# Which biaxial strain in the (100) plane gives HfSnO4 (Cmmm) the wanted volume per atom

Finding the biaxial strain in the (100) plane at which the volume per atom of HfSnO4 (Cmmm) is 12.867 Å³, within 0.020 Å³, took several AM05 calculations in SIESTA, which I describe below. I should add that I can only run the calculations at -0.8, 0, +0.8 and +1.6 % and at nothing in between.

I started at 0 % and got 12.551 Å³. The value so far was too low, and since stretching a crystal usually gives it more volume, the next setting had to lie on the side that corrects this. I chose +0.8 %, which gave 12.712 Å³. Drawing a straight line through the last two results puts the target at roughly +1.57 %. The closest setting I could use was +1.6 %, and there the result was 12.871 Å³. Since this lies within the tolerance, the search was complete after three runs.